The search determines the biaxial strain in the (0001) plane at which the mean nearest-neighbour distance of ZrTiNb2N4 (R3m) reaches 2.2020 Å to within 0.0010 Å, using PET-OMat-S calculations in UPET. The computed data cover only the settings -2, -1, 0, +1 and +2 %.

A first calculation at 0 % yields 2.1994 Å. It is known that stretching a crystal usually moves its atoms apart. As the value obtained so far is too low, +2 % is chosen next and yields 2.2133 Å. With the target bracketed by 0 % and +2 %, a run at +1 % yields 2.2055 Å. The target of 2.2020 Å falls between the results of the neighbouring settings 0 % and +1 %, and the search ends without a setting that meets it. Linear interpolation suggests about +0.4 %. Of the two, 0 % is closer, with 2.1994 Å.

A complete list of the runs, in the order made, follows.

```json
[
  {"strain (%)": 0, "mean nearest-neighbour distance (Å)": 2.1994},
  {"strain (%)": 2, "mean nearest-neighbour distance (Å)": 2.2133},
  {"strain (%)": 1, "mean nearest-neighbour distance (Å)": 2.2055}
]
```